The target is an in-plane stress of -2.788 GPa for NaLiIr2O4 (P2/m), to within 0.200 GPa. The setting varied is biaxial strain in the (010) plane, and each run uses SevenNet-0 in SevenNet. The data cover the settings -2.4, -1.2, +1.2 and +2.4 % and no others.

The search begins at +2.4 %, with a result of 2.127 GPa. So far the result is too high, and more stretching needs more tensile stress. The search therefore moves to -1.2 %, which gives -1.338 GPa. A straight line through the last two runs reaches the target at about -2.7 %. The nearest available setting is -2.4 %, which gives -2.687 GPa. The search is complete after three runs, since the result lies within the tolerance.